Which of 15 films that contain zinc has an electron affinity of 4.836 eV, within 0.080 eV? To answer this, the electron affinity is calculated candidate by candidate at the PBE level using VASP 6.6.1. The candidates are listed below together with their band gap, as obtained in earlier calculations.

```
candidate           crystal structure    film  band gap (eV)
Zn2Cd3S5(010)                      Cm   4.0 Å           2.31
ZnSiO3(100)                      C2/m  17.8 Å           1.32
ZnHg2SeS2(11-20)                 P3m1  10.4 Å           0.78
Ca2Zn2SeS3(11-20)                P3m1   6.3 Å           2.40
ScZnInO4(11-20)                   R3m   5.2 Å           1.61
Mg2ZnHgTe4(11-20)                 R3m   6.9 Å           1.58
ZnO(001)                    rock salt  13.0 Å           0.67
ZnCdHgTe3(010)                   Imm2   6.9 Å           1.14
Zn2BeHg2Te5(11-20)                R3m   8.8 Å           1.14
Zn5Se2S3(11-20)                   R3m   3.9 Å           2.78
Zn2CdSe2S(010)                     Cm   8.1 Å           1.76
ZnTe(11-20)                  wurtzite   4.4 Å           2.67
Mg4ZnS5(100)                     C2/m  21.2 Å           1.33
Zn2CdO3(100)                       C2  10.2 Å           0.73
ZnCdSeS(11-20)                   P3m1   6.1 Å           1.99
```

Previous results for films that contain zinc reveal an inverse correlation: those with a larger band gap mostly exhibit a smaller electron affinity. This informs the order of evaluation.

The initial calculation, for Zn2CdSe2S(010), returns an electron affinity of 4.045 eV.

Since the result lies below the target, the next candidate should have a smaller band gap. The choice is ZnHg2SeS2(11-20) (0.78 eV), giving 4.775 eV.

This crystal thus satisfies the target, and the search ends after two runs in total.